Task: among 9 crystals of space group P3m1 that contain selenium, identify one whose bulk modulus is 51.5 GPa to within 0.6 GPa. The bulk modulus is obtained with PBEsol calculations in GPAW, one crystal at a time. For reference, earlier calculations provide the formation energy of every candidate:

\begin{tabular}{lr}
\hline
candidate & formation energy (eV/atom) \\
\hline
Sn2PbTe2Se & -0.36 \\
HgCdSe2 & -0.39 \\
Zn3HgSe2S2 & -0.58 \\
Zn6TeSe3S2 & -0.64 \\
Zn3Te2Se & -0.47 \\
Cd2HgSe3 & -0.45 \\
Zn3HgSeS3 & -0.61 \\
Cd2Hg2SeS3 & -0.42 \\
Cd6TeSe3S2 & -0.54 \\
\hline
\end{tabular}

For crystals of space group P3m1 that contain selenium, earlier results show the bulk modulus is mostly lower where the formation energy is higher. That points the way.

First, Zn6TeSe3S2: 65.7 GPa. The result is too high, so a crystal with a higher formation energy comes next: Cd2HgSe3, with a formation energy of -0.45 eV/atom. It gives 51.2 GPa. The result agrees with the target of 51.5 GPa within the tolerance, so this is the crystal sought.